Finding the strain along [0001] under uniaxial stress that gives Co6NiPt (P-6m2) a chosen uniaxial stress

At which strain along [0001] under uniaxial stress does the uniaxial stress of Co6NiPt (P-6m2) equal 4.54 GPa, within 0.40 GPa? Calculations with EAM in LAMMPS 22 Jul 2025 settle it. The search is limited to -1.6, -0.8, +0.8 and +1.6 %. Runs cannot be made at any other setting.

First run: at −0.8 %, the value is −2.23 GPa. The value so far is too low. It is known that more stretching needs more tensile stress. The next setting is therefore +1.6 %. It gives 4.27 GPa. The target is met. The search ends here, after two runs.